The question here is which of 14 crystals of space group P4/mmm has a transverse speed of sound of 1.37 km/s, within 0.10 km/s. The transverse speed of sound is calculated with r2SCAN in the unnamed code, one candidate at a time. The mean atomic mass of each candidate is already known and is listed below.

| candidate | mean atomic mass (u) |
|---|---|
| Nb2RuMo | 96 |
| NiSiGe | 53 |
| NiAgIr2 | 138 |
| Al2RhRu | 64 |
| ZrTaC2 | 74 |
| AgAu | 152 |
| HfTiAsC | 78 |
| TiMoC2 | 42 |
| AgMo3 | 99 |
| TiAlMo2 | 67 |
| NbAl2Ir | 85 |
| TiAgIr2 | 135 |
| ZrAl6W | 55 |
| Y2Sc5AlN8 | 34 |

Earlier results help here. Among crystals of space group P4/mmm, those whose mean atomic mass is higher mostly have a transverse speed of sound that is lower, and this guides the choice.

A first calculation for Al2RhRu yields a transverse speed of sound of 3.92 km/s. This is too high, so we turn to a crystal with a higher mean atomic mass: NiAgIr2, with 138 u. It gives 2.32 km/s. The value lies above the target, so the next candidate should have a higher mean atomic mass. We choose AgAu (152 u) and obtain 1.41 km/s. AgAu meets the target with 1.41 km/s, after three runs in total.